Using VASP with r2SCAN, we search for the biaxial strain in its plane that brings the band gap of CuF2 (single layer) to 1.582 eV within 0.008 eV. The accessible settings are restricted to -1.2, 0, +1.2 and +2.4 %.

At 0 %, the initial calculation yields 1.560 eV. This is too low, and one run does not show which direction raises it. A second run at +2.4 % gives 1.624 eV.

Linear estimation from the two latest runs gives about +0.8 %. The nearest available setting is +1.2 %, which returns 1.598 eV. No available setting meets the tolerance. The target 1.582 eV falls between the results for 0 % and +1.2 %, of which +1.2 % comes closest at 1.598 eV, and a straight line between them reaches the target near +0.7 %.